Unnamed-code calculations with PBEsol+D3(BJ) guide the search. The target is a minimum direct gap of 2.52 eV for TiO2 (I4_1/amd), within 0.01 eV. We vary the biaxial strain in the (001) plane. The runs exist for -2, -1, 0, +1 and +2 %, and for no other settings.

The search starts at 0 %, with a result of 2.45 eV. Too low. To find the direction we need a second point. At +1 % the result is 2.40 eV. Fit a straight line to the last two points. It predicts the target at about -1.4 %. At -1 %, the nearest setting, we obtain 2.52 eV. The result is within the tolerance, so no further run is needed.